Finding the pressure that gives HfC (rock salt) a chosen lattice parameter a

Our task is to find the pressure at which HfC (rock salt) has a lattice parameter a of 4.5612 Å, within 0.0030 Å. Calculations with PBEsol, run in VASP 6.6.1, will answer it. Only the settings 0, 4, 8 and 12 GPa are open to calculation, and no values in between can be tried.

Starting at 0 GPa, we find 4.6051 Å. So far the value is too high. Physics gives a clear hint here: pressure usually shortens the lattice parameters. Following that hint, we move to 8 GPa and obtain 4.5600 Å. The search is finished, since this value is close enough to 4.5612 Å. It took two runs.